For ZnAu (CsCl type), we look for the pressure that brings the product of resistivity and mean free path to 8.091 ×10⁻¹⁶ Ω m², within 0.030 ×10⁻¹⁶ Ω m². The runs are done with PBEsol in the unnamed plane-wave code. Runs can only be done at 0, 5, 10 and 20 GPa. Nothing in between is available.

The first run, at 0 GPa, gives 8.184 ×10⁻¹⁶ Ω m². With the first run at an extreme setting giving too high a value, there was only one way to go, and 10 GPa was run next, giving 7.894 ×10⁻¹⁶ Ω m². A straight line through the two latest runs crosses the target at about 3.2 GPa. The run at 5 GPa, nearest to this, gives 8.024 ×10⁻¹⁶ Ω m². Settings 0 GPa and 5 GPa are neighbours, and their results enclose 8.091 ×10⁻¹⁶ Ω m². Both miss the tolerance. The best available choice is 5 GPa, giving 8.024 ×10⁻¹⁶ Ω m², while a straight line between the two results crosses the target at about 2.9 GPa.